This section follows a search for the share of Al replaced by Zn that gives Al4AsP3 (Pm) a maximum gap near the Fermi level of 1.377 eV, within 0.010 eV, the maximum gap near the Fermi level being calculated with LDA in CP2K. The search is confined to the settings 0, 6.25, 12.5 and 25 %, since these are the only ones at which a run can be made.

The first run, at 0 %, gives 1.678 eV. The search began at an end of the available settings, where the result proved too high. With every remaining option on the opposite side, the natural next step was 12.5 %, and it produced 1.537 eV. A straight line through the last two runs reaches the target at about 26.7 %. The nearest available setting is 25 %, which gives 1.379 eV. With this value inside the tolerance, the search comes to an end.